Which pressure sets the lattice thermal conductivity at 300 K of MgAl2O4 (spinel) to a given value

For MgAl2O4 (spinel), I searched for the pressure that gives a lattice thermal conductivity at 300 K of 32.0 W/(m K) within 0.2 W/(m K), using PET-OMAD-S in UPET. The setting can only take the values 0, 1.5, 3 and 4.5 GPa.

I began at 4.5 GPa and got 34.8 W/(m K).

Result of the first run is too high, and it was taken at the outermost setting. The search therefore continues on the only side left, with 1.5 GPa, giving 32.1 W/(m K). That is close enough to 32.0 W/(m K) to be within the tolerance, so no further runs are needed.